Among 12 films that contain phosphorus, one with an electron affinity of 4.102 eV, within 0.040 eV, is to be found. Candidates are calculated one by one with PBEsol in VASP. The table below lists the band gap for each candidate, taken from earlier calculations.

| candidate | crystal structure | film | band gap (eV) |
|---|---|---|---|
| NaLi5P2(11-20) | P3m1 | 8.6 Å | 1.0 |
| Al2GaInSb2P2(010) | Cm | 6.2 Å | 0.5 |
| BeSnP2(110) | – | 10 Å, P at the surface | 0.4 |
| Al2GaInP4(11-20) | P3m1 | 7.8 Å | 1.8 |
| GaP(11-20) | wurtzite | 5.7 Å | 1.0 |
| PtP2(001) | Pa-3 | 5.7 Å | 0.5 |
| In4AsP2N(11-20) | R3m | 4.0 Å | 1.6 |
| Ga2PN(100) | Pmn2_1 | 5.2 Å | 1.5 |
| In2PN(110) | Pmc2_1 | 13.3 Å | 0.5 |
| Al6Sb3As2P(010) | Cm | 12.5 Å | 0.6 |
| AlInAsP(100) | Pmn2_1 | 8.2 Å | 1.3 |
| BeGeAsP(11-20) | R3m | 3.8 Å | 1.1 |

For films that contain phosphorus, earlier results suggest that the electron affinity tends to be smaller when the band gap is larger. We let this guide the search.

We start with PtP2(001). The calculation gives 4.931 eV. We are above the target, so we move to BeGeAsP(11-20), with a larger band gap of 1.1 eV. Its result is 4.452 eV. A straight line through the last two results puts the target at a band gap of about 1.5 eV. Of the remaining crystals, Ga2PN(100) comes nearest (1.5 eV), and it gives 4.119 eV. After three runs, Ga2PN(100) reaches 4.119 eV, which meets the target.